**Screening crystals that contain aluminium by their maximum zone-centre phonon frequency without LO shift**

The task is to find, among 12 crystals that contain aluminium, a crystal with a maximum zone-centre phonon frequency without LO shift of 433 cm⁻¹, give or take 20 cm⁻¹. Calculations with LDA, carried out in CP2K, are made for one candidate after another.

We already have the mean atomic mass for all candidates, and it is listed below.

| candidate | mean atomic mass (u) |
|---|---|
| ZnAlGaSe4 (I-4) | 68 |
| AlBSbAs (R3m) | 59 |
| ScAl2GaN4 (P3m1) | 28 |
| Al2SbAs (P3m1) | 63 |
| AlGa3Sb4 (P-4m2) | 90 |
| Al2TeSe2 (R3m) | 68 |
| AlGa2SbP2 (P3m1) | 58 |
| AlNiCu (P3m1) | 50 |
| Al2Ga2SbP3 (Pm) | 51 |
| AlGaCu2Te4 (I-4) | 92 |
| AlBN2 (P-4m2) | 16 |
| AlSbAs2 (P-4m2) | 75 |

The choice of candidates is guided by what earlier results show for crystals that contain aluminium, namely that those with a higher mean atomic mass mostly have a lower maximum zone-centre phonon frequency without LO shift.

Taking AlGa2SbP2 first, we obtain 406 cm⁻¹.

Because the last value is too low, the next candidate should have a lower mean atomic mass. Al2Ga2SbP3, at 51 u, is chosen and yields 441 cm⁻¹.

Because this result meets the target of 433 cm⁻¹ within the tolerance, this crystal is the one the search was after.